The goal is an effective electron mass of 0.51 mₑ, within 0.02 mₑ, found among 16 crystals that contain boron. The effective electron mass of each candidate is calculated in turn with r2SCAN in the unnamed plane-wave code. For reference, the table below gives the minimum direct gap of the candidates, taken from earlier calculations.

| candidate | structure | minimum direct gap (eV) |
|---|---|---|
| B5SbAs3P | R3m | 1.72 |
| AgSnBO4 | I-4 | 1.57 |
| Al2GaB3P6 | P3m1 | 1.06 |
| B6AsN5 | Cm | 1.50 |
| LiAgB2S4 | I-4 | 2.83 |
| AlGa4BN6 | P3m1 | 2.89 |
| BN | zinc blende | 9.57 |
| YSc4BN6 | P3m1 | 1.91 |
| InCu2BSe4 | I-4 | 0.96 |
| AlGaBAs3 | P3m1 | 0.53 |
| Sc4InBN6 | P3m1 | 1.10 |
| AlB3P4 | P-43m | 1.22 |
| ScBN2 | R3m | 3.03 |
| B3Sb2P | P3m1 | 1.13 |
| BaInBO3F2 | P-62c | 4.87 |
| B3SbAsP | P3m1 | 1.65 |

We can use a trend seen before in crystals that contain boron: a larger minimum direct gap mostly comes with a larger effective electron mass. It points to the next candidate.

We start with AlGa4BN6 and get 0.27 mₑ.

The result is too low. We move to BaInBO3F2, whose minimum direct gap is larger at 4.87 eV, and get 0.51 mₑ.

This is the one. No further candidates are needed.